The biaxial strain in the (010) plane at which SiSn (Cm) reaches a given strain normal to the plane

The question here is what biaxial strain in the (010) plane brings the strain normal to the plane of SiSn (Cm) to -1.286 %, within 0.100 %. Runs with PBEsol in GPAW 26.7.0 are used to find it. Calculations exist at -2, -1, +1 and +2 %. Settings in between were not run.

The first run, at -2 %, gives 1.444 %. At this point the value is too high. The search continues on the side given by the fact that a crystal that is stretched in a plane usually gets thinner across it, which leads to -1 % and a result of 0.670 %. That moved toward the target without reaching it. Going further, to +2 %, gives -1.269 %. That lies close enough to the target of -1.286 %, so no further runs are needed.